Worked example: the biaxial strain in the (0001) plane at which MnB2 (P6/mmm) reaches a given in-plane stress

At what biaxial strain in the (0001) plane does the in-plane stress of MnB2 (P6/mmm) reach -5.1 GPa, to within 1.0 GPa? We answer this with calculations using PBEsol in Quantum ESPRESSO 7.5. It should be borne in mind that the computations are limited to -1.6, -0.8, +0.8 and +1.6 %.

We begin at -1.6 % and obtain -9.8 GPa. Our value is too low at this stage. Since more stretching needs more tensile stress, the next setting to try is -0.8 %, and it gives -5.1 GPa. That result is close enough to the target of -5.1 GPa, and the search ends after two runs.